Let us find the strain along [100] under uniaxial stress at which InCuAu2Sn4 (P2/m) reaches a volume per atom of 23.141 Å³, to within 0.008 Å³. We try settings one at a time, calculating each with GPAW 26.7.0 at the PBEsol level. Only the settings 0, +0.75, +1.5 and +2.25 % are open to us, so we work with these.

Our first try is at 0 %, and it comes out at 22.982 Å³. So far the result is too low. Here it helps that stretching a crystal usually gives it more volume. Following that, we move to +0.75 %, which gives 23.037 Å³. The last two runs define a straight line that meets the target at around +2.17 %. At +2.25 %, the closest setting, we get 23.140 Å³. This is within the tolerance, so the search ends here.